# Finding the pressure that gives NbW2Mo (Pm) a chosen mean nearest-neighbour distance

At what pressure does the mean nearest-neighbour distance of NbW2Mo (Pm) reach 2.738 Å, within 0.001 Å? Calculations with r2SCAN in VASP answer this. Only 0, 2, 4 and 6 GPa are open to calculation.

At 4 GPa, the result is 2.745 Å.

Current value: too high. Because pressure usually brings the atoms closer together, we move to 6 GPa. Result: 2.738 Å.

The target is 2.738 Å, and this result lies within the tolerance. We stop here.